**The biaxial strain in the (001) plane at which ZrHfO4 (Cmmm) reaches a target density**

At which biaxial strain in the (001) plane does the density of ZrHfO4 (Cmmm) come to 7.28 g/cm³, within 0.02 g/cm³? I answered this with calculations using PBE in Quantum ESPRESSO 7.5. Only -1.5, 0, +1.5 and +3 % can be used as settings.

A first run at 0 % results in 7.13 g/cm³. The value so far is too low. Since stretching a crystal usually lowers its density, I moved to -1.5 %, which gave 7.28 g/cm³. This falls within the tolerance, which ends the search after two runs.